Runs with PBEsol in VASP are used to find the biaxial strain in the (111) plane that brings the maximum atomic spin moment of Fe (bcc) to 2.22 μB, within 0.01 μB. The choice is limited to 0, +1.5, +3 and +4.5 %, since runs are possible only there.

The search starts at 0 %, which gives 2.07 μB.

Too low at the end of the range: the first run leaves only one side to search. Running +3 % next gives 2.19 μB.

Continuing in the same direction, a run at +4.5 % gives 2.24 μB.

No setting meets the target of 2.22 μB. It lies between the results for +3 % and +4.5 %, and the closer of these is +4.5 % with 2.24 μB. Linear interpolation places the target near +3.9 %.

Below, each run appears in the order in which it was made.

| strain (%) | max. spin moment of an atom (μB) |
|---|---|
| 0 | 2.07 |
| 3 | 2.19 |
| 4.5 | 2.24 |